Among 10 sheets that contain tantalum, one with a work function of 5.119 eV to within 0.030 eV was sought. Candidates were calculated one at a time with PBE+D3(BJ) in GPAW. Listed below is the mean nearest-neighbour distance for each candidate, as known from earlier calculations.

| candidate | form | mean nearest-neighbour distance (Å) |
|---|---|---|
| TaNb2Se6 | 2 layers | 2.563 |
| HfTaVSe6 | single layer | 2.569 |
| TiTaSe2S2 | 2 layers | 2.480 |
| TaMoSe4 | single layer | 2.559 |
| HfTaTe4 | 2 layers | 2.813 |
| TaWSe4 | 2 layers | 2.551 |
| TaAlTe4 | single layer | 2.765 |
| TaS2 | parallel, S over a hollow | 2.470 |
| TaSnS4 | single layer | 2.493 |
| ZrHfTaS6 | 2 layers | 2.500 |

Since, for sheets that contain tantalum, a larger mean nearest-neighbour distance has mostly been found together with a smaller work function, this trend served as a guide for the choice.

Calculation starts with ZrHfTaS6, which gives 5.269 eV. Too high. A crystal with a larger mean nearest-neighbour distance is chosen, TaWSe4 (2.551 Å), and gives 5.332 eV. The result for TaWSe4 moved away from the target, contrary to the rule of thumb, so the mean nearest-neighbour distance is evidently not all that counts. As the value is above the target, HfTaVSe6 is chosen next for its larger mean nearest-neighbour distance of 2.569 Å, and it gives 5.057 eV. Below target. Next is TaMoSe4, chosen for its smaller mean nearest-neighbour distance (2.559 Å), with the result 5.397 eV. The value lies above the target. The search therefore moves to TaNb2Se6, whose mean nearest-neighbour distance of 2.563 Å is larger, and obtains 5.093 eV. This matches 5.119 eV within the tolerance, and the search ends with this crystal.